The question here is at which share of Ge replaced by Si the volume per atom of SrEuGe4 (I-4m2) comes to 21.99 Å³, to within 0.20 Å³. Calculations with PET-OMat-S in UPET 0.3.1 are used to find it. For this question, results are available only for 0, 25, 50, 75 and 100 %.

At 50 %, the first calculation yields 23.45 Å³. This is too high, and a single run does not tell us which way to go, so we make a second run at 0 %. It gives 25.17 Å³. If we draw a straight line through the last two results, it meets the target near 92 %. We therefore run at 100 %, the closest available setting, and obtain 21.90 Å³. This is within the tolerance, so the search ends here.